The search covers 12 crystals of space group I-42m, looking for a band gap of 2.0 eV with a tolerance of 0.1 eV. Each candidate is calculated separately with PBE in ABINIT. Earlier calculations give the mean nearest-neighbour distance of each candidate, listed in the table below.

| candidate | mean nearest-neighbour distance (Å) |
|---|---|
| Zr3HfO8 | 2.07 |
| Zr2HfTiSe8 | 2.59 |
| CaTi2PbO6 | 2.09 |
| TiAl2PbO6 | 1.99 |
| ZnIn2Se4 | 2.54 |
| BaTiAl2O6 | 1.98 |
| Zr2HfTiO8 | 1.99 |
| CaTiAl2O6 | 1.94 |
| In2TlSbS4 | 2.68 |
| SrTiAl2O6 | 1.97 |
| Zr2HfTiS8 | 2.45 |
| InTl2SbS4 | 2.69 |

For crystals of space group I-42m, earlier results link a larger mean nearest-neighbour distance with a smaller band gap in most cases, which indicates where to look next.

1. In2TlSbS4 comes first and gives 0.7 eV.
2. The next candidate, Zr2HfTiS8, has a smaller mean nearest-neighbour distance of 2.45 Å, chosen because the last result was too low. Its result is 0.7 eV.
3. Since the result falls short of the target, the next choice is CaTi2PbO6, whose mean nearest-neighbour distance of 2.09 Å is smaller. It yields 2.0 eV.

This crystal meets the target of 2.0 eV, so the search ends after three runs.